### Tuning the density of Co2Rh (P-3m1) by varying the biaxial strain in the (0001) plane

This search looked for the biaxial strain in the (0001) plane that gave Co2Rh (P-3m1) a density of 10.15 g/cm³, within 0.02 g/cm³. The density was calculated with SevenNet-l3i5, using SevenNet 0.13.0. For this question, the available settings were -1, 0, +1 and +2 %, and each run used one of these values.

A first run was made at -1 %. It gave 10.26 g/cm³. At this point the value was too high. From physics, stretching a crystal usually lowers its density. Following this, +1 % was run next and gave 9.96 g/cm³. A linear estimate from the last two runs put the target at about -0.3 %. The closest setting available was 0 %, and the run there gave 10.15 g/cm³. This was within the tolerance of the target, so the search ended.

All the runs described above are listed in the table below, in the order in which they were carried out.

| strain (%) | density (g/cm³) |
|---|---|
| -1 | 10.26 |
| 1 | 9.96 |
| 0 | 10.15 |